Which of 13 crystals of four elements has an electronic permittivity of 5.0, to within 0.2? We calculate the electronic permittivity with PBE in the unnamed code, one candidate at a time.

We start from values of band gap that were already calculated for every candidate:

```
candidate           band gap (eV)
Mg2ZnCdS4 (Pm)               2.19
NaCNO (R3m)                  4.44
Rb2SnBr5Cl (I4mm)            1.41
Sc2AlInN4 (Cm)               1.33
ZnPb3Se3S (R3m)              0.95
Ba3Nb2ZnO9 (P-3m1)           2.92
Cs2Rb2BrCl3 (P4mm)           4.58
Li2CdGeSe4 (I-42m)           1.32
Ba3CaNb2O9 (P-3m1)           2.86
Na2LiBi3S6 (C2/m)            1.43
ScAl3Ga2N6 (P3m1)            2.82
Cs4TiGeCl12 (R-3m)           2.28
Al5In3As2P6 (C2)             1.60
```

For crystals of four elements, earlier results suggest that band gap and electronic permittivity mostly move in opposite directions. A candidate with a larger band gap is therefore likely to have a lower electronic permittivity, and we choose accordingly.

The search opens with ScAl3Ga2N6. Its electronic permittivity is 5.5.

The value lies above the target. Moving to a larger band gap, we calculate Ba3Nb2ZnO9, whose band gap is 2.92 eV, and get 5.1.

The search is finished, since this crystal comes close enough to 5.0. It took two runs.